I want to find the biaxial strain in the (0001) plane at which the minimum direct gap of HfS2 (CdI2 type) reaches 1.55 eV, within 0.01 eV, using LDA calculations in ABINIT 10.8.3. Geometries: relaxed earlier with PBE+D3(BJ), then kept fixed for these calculations. Runs are possible at -3, -2, -1 and 0 % and at no other setting.

Starting at 0 %, I get 1.64 eV.

My starting point was already at the end of the range, and the result there was too high. That leaves only one direction to go, so the next run was −1 %, which gave 1.59 eV.

The last two runs, joined by a straight line, point to about −1.8 %. The closest I can take is −2 %, which gives 1.52 eV.

The search ends here. 1.55 eV lies between what −2 % and −1 % give, and there is nothing available between them. Both results are outside tolerance. Closest: −2 %, 1.52 eV. Linear estimate for the target: about −1.6 %.